Which shear strain between [001] and [100] sets the mean nearest-neighbour distance of Mg3ZnO4 (Pmmm) to a given value

For Mg3ZnO4 (Pmmm), I searched for the shear strain between [001] and [100] that gives a mean nearest-neighbour distance of 2.096 Å within 0.001 Å, using PBE in VASP 6.6.1. There are no runs outside 0, +1.12, +2.25 and +3.38 %, so intermediate settings cannot be checked.

The initial calculation at 0 % gives 2.124 Å. Result of the first run is too high, and it was taken at the outermost setting. The search therefore continues on the only side left, with +1.12 %, giving 2.117 Å. Not far enough yet, so further along at +2.25 %. Result: 2.107 Å. A straight line through the last two runs hits the target at about +3.5 %. The nearest available setting is +3.38 %, which gives 2.096 Å. That meets the target: +3.38 % gives 2.096 Å, after four runs.